Goal: find which of 8 crystals of space group C2/m comes to a longitudinal speed of sound of 5.96 km/s, within 0.20 km/s. I ran SevenNet-l3i5+D3(BJ) in SevenNet, one candidate after another.

The table below gives the volume per atom of each candidate, taken from earlier calculations.

| candidate | volume per atom (Å³) |
|---|---|
| Mg3Bi2S2Cl8 | 24.55 |
| In4GeO8 | 13.66 |
| Na3Ag2Cl5 | 21.53 |
| NaLiAl2O4 | 8.82 |
| Mg2In2O5 | 11.99 |
| ScAlCu2O4 | 11.35 |
| Li2YBiS4 | 20.03 |
| Sc4AlN5 | 10.69 |

I chose the next candidate using a trend from earlier results for crystals of space group C2/m: where the volume per atom is larger, the longitudinal speed of sound is mostly lower. The first candidate is NaLiAl2O4, and its longitudinal speed of sound comes out as 8.87 km/s. To bring the value down I chose In4GeO8, with a larger volume per atom (13.66 Å³). It gives 4.46 km/s. A straight line through the last two results puts the target at a volume per atom of about 12.01 Å³. The nearest candidate left is Mg2In2O5 (11.99 Å³), and it gives 6.03 km/s. That matches the target of 5.96 km/s within the tolerance, so this crystal is the one, found after three runs.